# Screening crystals of four elements for a chosen effective hole mass

Which of 12 crystals of four elements has an effective hole mass of 1.956 mₑ, within 0.070 mₑ? We answer this one candidate at a time. Each calculation uses LDA in VASP. The band gaps below are taken from earlier calculations, one per candidate.

```
candidate   structure  band gap (eV)
TiSnPb2O6        Pmm2          2.309
ScAlGa2O6          R3          3.935
Hf3GeSn4N8         Pm          1.266
Li2NbSbO6         R-3          2.946
Al3Ga3As5P       P3m1          1.033
Ba2TaBiO6       Fm-3m          2.386
Zn5CdSe3S3         Cm          1.041
AlGaP2O8           C2          4.985
Y2Sc2InN5        C2/m          0.585
Al4Sb2AsP         I-4          1.064
BaHf2PbO6        I4mm          3.422
Zn3BeHg3S7        R3m          0.298
```

We limit the rule to crystals of four elements. For these, earlier results show that a larger band gap mostly means a larger effective hole mass. The next candidate is chosen accordingly.

We start with BaHf2PbO6. The result is 1.004 mₑ. The result lies below the target. So we move to a larger band gap. AlGaP2O8, with 4.985 eV, gives 3.008 mₑ. Draw a straight line through the last two points. It meets the target near a band gap of 4.165 eV. ScAlGa2O6 is closest, at 3.935 eV, and yields 2.005 mₑ. This matches the target of 1.956 mₑ. The crystal sought is found after three runs.